For TiTa2VC4 (P2/m), we look for the biaxial strain in the (010) plane that brings the in-plane stress to 6.79 GPa, within 1.00 GPa. Each setting is calculated with PBEsol, using GPAW 26.7.0. Only the following settings can be run: -2, -1, +1 and +2 %.

At −1 % the result is −6.93 GPa. Current value: too low. Because more stretching needs more tensile stress, the search moves toward +2 %. Result: 12.60 GPa.

The linear estimate from the last two runs is about +1.1 %. The nearest setting that can be used is +1 %. It gives 6.54 GPa. The run at +1 % gives 6.54 GPa, close enough to 6.79 GPa. The search is finished after three runs.

All runs from this search are collected below in the order they were carried out.

```
strain (%),in-plane stress (GPa)
-1,-6.93
2,12.60
1,6.54
```